**Determination of the strain along [0001] under uniaxial stress at which ScInN2 (R-3m) attains a prescribed maximum zone-centre phonon frequency without LO shift**

The strain along [0001] under uniaxial stress at which the maximum zone-centre phonon frequency without LO shift of ScInN2 (R-3m) attains 550.37 cm⁻¹, to within 1.00 cm⁻¹, is to be determined. For this purpose, calculations are carried out with PBE using the unnamed code. The settings open to calculation are restricted to -1.5, 0, +1.5 and +3 %.

A value of 564.03 cm⁻¹ results from the first run, at 0 %. The result lies above the target, and one run does not indicate the direction of change. A second run is therefore made at +3 %, giving 549.80 cm⁻¹. With this result the target of 550.37 cm⁻¹ is reached within the tolerance, and the search is ended. Interpolation between the runs places the exact value of 550.37 cm⁻¹ at about +2.88 %.